The aim is to find the thickness of a film with (001) faces at which IrO2 (rutile) has a mean nearest-neighbour distance of 1.916 Å, to within 0.001 Å. Each trial setting is calculated with PBE using CP2K. Runs are available at 4.7, 6.3, 7.9 and 9.5 Å and at no other settings.

Starting at 4.7 Å, we get a result of 1.911 Å. With the starting setting at the edge of what is available and its result below the target, the search can only proceed in one direction. It moves to 6.3 Å, where the calculation returns 1.916 Å. This is within the tolerance, so the search is complete.